## Screening crystals of space group P3m1 that contain carbon for a target lattice parameter a

The question addressed is which of 8 crystals of space group P3m1 that contain carbon reaches a lattice parameter a of 3.3048 Å, within 0.0200 Å. The lattice parameter a is obtained candidate by candidate from rev-vdW-DF2 calculations in VASP. The candidates are listed below together with their mean atomic mass, which is known beforehand.

```
candidate    mean atomic mass (u)
TaSi4Ge2C3                     47
Si2GeC                         35
PbAs2Se5C                      85
Hf3Si3Ge2C4                    68
ZrPbCO                         82
Si2Te5SeC                      87
GePbCS                         81
Hf4Ge3Sn2C3                   100
```

Earlier results for crystals of space group P3m1 that contain carbon show that those with a higher mean atomic mass mostly have a larger lattice parameter a. This guides the choice of candidates.

For TaSi4Ge2C3, the first candidate, the lattice parameter a comes out as 3.0373 Å.

This is too low, so a crystal with a higher mean atomic mass is taken next. The choice is Hf3Si3Ge2C4, with a mean atomic mass of 68 u, and it gives 3.3187 Å.

This crystal therefore meets the target of 3.3048 Å, and the search concludes after two runs.